In search of the right strain along [0001] under uniaxial stress: the density of TaNbN2 (P-6)

Calculations with PBE, performed in SIESTA, are used to locate the strain along [0001] under uniaxial stress at which TaNbN2 (P-6) has a density of 10.765 g/cm³, within 0.010 g/cm³. Within this study, a crystal can be computed at 0, +1, +2 and +3 % only.

The first run, at 0 %, gives 10.801 g/cm³.

It is well established that stretching a crystal usually lowers its density. As the current result was too high, the setting +2 % was the sensible next choice, and it returned 10.678 g/cm³.

A straight line through the previous two results meets the target at approximately +0.6 %. Running at the nearest available setting, +1 %, gives 10.738 g/cm³.

No setting met the target. The results at 0 % and +1 %, which are neighbouring settings, bracket 10.765 g/cm³, yet neither lies within the tolerance. The closer of the two is +1 %, at 10.738 g/cm³, and a straight-line interpolation between them reaches the target near +0.6 %.